This section determines the biaxial strain in the (0001) plane for which Cd2HgSeS2 (P3m1) attains a density of 5.825 g/cm³, to within 0.007 g/cm³, using r2SCAN calculations in VASP 6.6.1. It should be kept in mind that the runs are restricted to the settings -0.8, 0, +0.8 and +1.6 %.

Starting at 0 %, the calculation returns 5.870 g/cm³. Stretching a crystal usually lowers its density, as is known from physics. With the current value too high, this fixes the side on which the next setting lies, and +0.8 % was therefore run. Its result was 5.820 g/cm³. This is close enough to the target to end the search, which took two runs in total.